Search for the strain along [0001] under uniaxial stress at which Lu (hcp) reaches a set uniaxial stress

The question is at which strain along [0001] under uniaxial stress the uniaxial stress of Lu (hcp) reaches 1.537 GPa, within 0.200 GPa. I answer it with PBE calculations in CP2K 2026.2. My calculations are restricted to the settings -2, -1, +1 and +2 %, so I cannot evaluate any value in between.

I start at +1 %. The result is 0.824 GPa. The last run left the value too low. Given that more stretching needs more tensile stress, the next setting should be +2 %. With it I get 1.578 GPa. That meets the target of 1.537 GPa within the tolerance, and the search ends after two runs.